## A crystal of required minimum direct gap, sought among crystals of space group P6_3/mmc

Which of 9 crystals of space group P6_3/mmc has a minimum direct gap of 1.6 eV, within 0.1 eV? The minimum direct gap is calculated for one candidate at a time with PBEsol+D3 in GPAW.

The mean atomic mass of each candidate is already known and is listed below.

```
candidate	mean atomic mass (u)
Li3Sb	36
GaSe	74
InTe	121
NaBeSb	51
Li3As	24
GaS	51
Li3Bi	57
Li3P	13
InCuO2	53
```

Earlier results for crystals of space group P6_3/mmc show that those with a higher mean atomic mass mostly have a smaller minimum direct gap. This guides the choice of candidate.

Starting with Li3P, one obtains 2.0 eV.

With the result above the target, Li3Sb follows, having a mean atomic mass of 36 u, which is higher. Its result is 2.0 eV.

The result exceeds the target. The next candidate is therefore Li3Bi, whose mean atomic mass is higher at 57 u, and it yields 1.1 eV.

The result falls short of the target. The next candidate is therefore NaBeSb, whose mean atomic mass is lower at 51 u, and it yields 1.6 eV.

The result falls within the tolerance of the target, so this is the crystal being sought.